Task: among 12 crystals that contain nitrogen, find one with a minimum direct gap of 0.822 eV, within 0.200 eV. Method: r2SCAN. Program: GPAW. One candidate per run.

The candidates and their volume per atom, as known from earlier calculations, are as follows.

| candidate | structure | volume per atom (Å³) |
|---|---|---|
| MgGeN2 | R-3m | 9.42 |
| YSc2InN4 | P2/m | 12.50 |
| Si2N2O | Cmc2_1 | 11.95 |
| Y2Sc3N5 | C2/m | 12.72 |
| NaGeNO | R3m | 17.69 |
| AlGa2P2N | I-4m2 | 17.21 |
| Al2GaBN4 | Pmm2 | 9.53 |
| TiBN2Cl | I-4m2 | 12.04 |
| ScIn3N4 | Pc | 15.25 |
| YGa5N6 | P3m1 | 12.63 |
| AlGa2N3 | I-4m2 | 11.27 |
| Si3N4 | P6_3/m | 10.47 |

For crystals that contain nitrogen, earlier results link volume per atom and minimum direct gap. A larger volume per atom mostly comes with a smaller minimum direct gap. The choice below follows this.

1. The search starts with TiBN2Cl. Result: 1.636 eV.
2. Above the target. Next candidate: YGa5N6, with a larger volume per atom of 12.63 Å³. Result: 2.111 eV.
3. The result of YGa5N6 contradicts the rule of thumb. It lies further from the target. The volume per atom is not the only factor. The search goes on. Being too high, this value points to a crystal with a larger volume per atom. Y2Sc3N5, with 12.72 Å³, is calculated next and gives 1.080 eV.
4. The result is too high. Next is a crystal with a larger volume per atom: ScIn3N4, with 15.25 Å³. It gives 1.185 eV.
5. ScIn3N4 moved the value away from the target, against the rule of thumb. The volume per atom alone does not decide the result. The search continues. To bring the result down, I went to AlGa2P2N, which has a larger volume per atom (17.21 Å³). Its result was 1.055 eV.
6. The last result is too high, so the search moves to a larger volume per atom. NaGeNO (17.69 Å³) gives 0.876 eV.

It matches 0.822 eV within the tolerance. The search ends with this crystal.